To find the biaxial strain in the (001) plane at which the volume per atom of Si2GeSn (P-4m2) comes to 25.301 Å³ (within 0.040 Å³), I did a series of GFN1-xTB calculations with tblite 0.8.0. Runs are possible at -2, -1, 0, +1 and +2 % and at no setting in between.

First I tried 0 % and got 24.942 Å³. With the current value too low, and given that stretching a crystal usually gives it more volume, the sensible next step was +1 %. It produced 25.137 Å³. From a linear estimate through the last two runs, the target should be at about +1.8 %. At +2 %, the nearest available setting, the result was 25.323 Å³. This lands close enough to the target of 25.301 Å³, and the search ended after three runs.